# Search among crystals of space group P3m1 that contain sulfur for a specified shear modulus

The aim was to find which of 11 crystals of space group P3m1 that contain sulfur has a shear modulus of 27.41 GPa to within 0.30 GPa. Candidates were calculated one after another with the unnamed code at the PBE level. The following table lists the candidates together with their mean nearest-neighbour distance, taken from earlier calculations.

| candidate | mean nearest-neighbour distance (Å) |
|---|---|
| Cd2TeS | 2.6446 |
| Zn2Hg2SeS3 | 2.4499 |
| Be2CdHgS4 | 2.2221 |
| Mg3ZnHg2S6 | 2.4644 |
| MgZn2S3 | 2.3712 |
| Zn6TeSe4S | 2.4697 |
| Be3Cd3Se5S | 2.3451 |
| Mg2Zn4Se5S | 2.4763 |
| Zn2CdHgS4 | 2.4147 |
| Zn2Cd4TeS5 | 2.4867 |
| CdZnS2 | 2.4108 |

Among crystals of space group P3m1 that contain sulfur, a larger mean nearest-neighbour distance has been found in earlier results to go mostly with a lower shear modulus, and the selection was guided accordingly.

The calculation for Cd2TeS, chosen as the first candidate, yielded 13.72 GPa. A crystal with a smaller mean nearest-neighbour distance was required, since the result was too low. For Be2CdHgS4, with 2.2221 Å, the calculation yielded 27.55 GPa. This crystal matches the target of 27.41 GPa within the tolerance and was accordingly taken as the result of the search.